Tuning the lattice parameter a of InAs (zinc blende) by share of As replaced by Sb

The share of As replaced by Sb at which InAs (zinc blende) has a lattice parameter a of 6.60 Å (tolerance 0.02 Å) is determined from a series of PBE calculations with GPAW. Calculations are available only at 0, 25, 50, 75 and 100 %.

An initial calculation at 0 % gives 6.17 Å. The value from the first run, taken at the outermost setting, was too low. This left one side of the range open, and 50 % was tried next, with the result 6.39 Å.

The straight line through the previous two results meets the target at roughly 98 %, so the next run is at 100 %, the closest setting available. It gives 6.61 Å. The target is reached at 100 % (6.61 Å) in three runs.